**The bulk modulus across crystals that contain selenium and how to hit a target**

Which of 8 crystals that contain selenium has a bulk modulus of 56.53 GPa, within 1.00 GPa? We calculate the bulk modulus for one candidate at a time with PET-OMat-S in UPET 0.3.1. For reference, the following table lists the volume per atom of each candidate, taken from earlier calculations.

```
candidate    structure  volume per atom (Å³)
K8SeS3           Pm-3m                  35.7
Mg3HgSe2S2        Pmm2                  25.9
CaCu2SnSe3S         Cm                  25.4
GaCu2BiSe4         I-4                  25.4
GaCdAsSe           R3m                  26.6
Ge2SnTe2Se        P3m1                  28.5
MgSe         rock salt                  20.9
Zn2HgSeS2         P3m1                  23.5
```

The choice is guided by earlier results for crystals that contain selenium: those whose volume per atom is larger mostly have a bulk modulus that is lower.

1. The first candidate is CaCu2SnSe3S, with a bulk modulus of 48.93 GPa.
2. The value falls short, so we move to Zn2HgSeS2, with a smaller volume per atom of 23.5 Å³, and obtain 56.65 GPa.

This is the crystal we were looking for, so the search stops here.